We look for the pressure that brings the minimum direct gap of Al2O3 (R-3c) to 7.966 eV (tolerance 0.050 eV), calculating with r2SCAN in VASP. All structures had been relaxed with PBEsol before these calculations. Keep in mind that runs are restricted to 0, 5, 10, 15 and 20 GPa.

Run one is at 0 GPa and yields 7.041 eV.

Too low on the first run, at the edge of the range. Only one direction is left to search. With 10 GPa, the result is 7.521 eV.

The linear estimate from the last two runs is about 19.3 GPa. The closest available setting is 20 GPa, and it gives 7.949 eV.

This meets the target, and we stop.